For BeTe (zinc blende), we search for the shear strain between [110] and [001] that brings the band gap to 2.4 eV, within 0.1 eV. Each run uses r2SCANh in VASP. Only the settings 0, +2.25, +4.5 and +6.75 % are available for a run, and the search stays within them.

We start at 0 % and obtain 2.8 eV. The search starts at the end of the available range, but the value there is too high. As a result, every remaining candidate lies on one side, and +2.25 % comes next. It yields 2.7 eV.

The value moves toward the target without reaching it. A run further on, at +6.75 %, returns 2.4 eV. This meets the target of 2.4 eV within the tolerance, after three runs in total.